A step-by-step search among crystals that contain selenium for a target volume per atom

In this example we search among 11 crystals that contain selenium. The goal is a volume per atom of 25.28 Å³, within 0.60 Å³. We run WC calculations in SIESTA, one candidate after another. The table below lists the mean atomic mass of every candidate. These values are already known.

| candidate | structure | mean atomic mass (u) |
|---|---|---|
| Cd3HgSeS3 | P3m1 | 89.1 |
| Cd4TeSe3 | Cm | 101.8 |
| FeRuSe4 | P2/m | 78.8 |
| Si3Se2O4 | C2 | 34.0 |
| Na4SeS | P4/mmm | 33.8 |
| Zn4TeSe2S | Pmm2 | 72.4 |
| Al2GaInTe3Se | Immm | 87.5 |
| WMoSe6 | P4mm | 94.2 |
| Cd5Se4S | I-4m2 | 91.0 |
| Cd3Te2Se | Imm2 | 111.9 |
| Al2GaInSe6 | R3 | 71.2 |

Earlier results for crystals that contain selenium show a trend. Those with a higher mean atomic mass mostly have a larger volume per atom. We use this to guide our choice.

1. Our first choice is Cd3Te2Se. For it we obtain 32.29 Å³.
2. The target is lower than this. We move to a crystal with a lower mean atomic mass. That is FeRuSe4, at 78.8 u. The result is 17.48 Å³.
3. By a straight line through the last two points, the target lies near 96.2 u in mean atomic mass. WMoSe6 (94.2 u) is nearest and gives 32.99 Å³.
4. A straight line through the last two results puts the target at a mean atomic mass of about 86.5 u. Of the remaining candidates, Al2GaInTe3Se comes nearest (87.5 u), and it gives 25.10 Å³.

This is the crystal we were looking for. The search stops here.